The question is at which biaxial strain in the (0001) plane the volume per atom of TiFeBi2O6 (R-3) reaches 12.574 Å³, within 0.040 Å³. I answered it with PBEsol calculations in VASP 6.6.1. Settings other than -3, -1.5, 0, +1.5 and +3 % cannot be run.

The first setting is 0 %. The result is 12.090 Å³. The value so far is too low. Since stretching a crystal usually gives it more volume, the next run was +1.5 %, which gave 12.304 Å³. The linear estimate from the last two runs is about +3.4 %. The closest setting available is +3 %, giving 12.560 Å³. That is within the tolerance of the target, so the search ends here.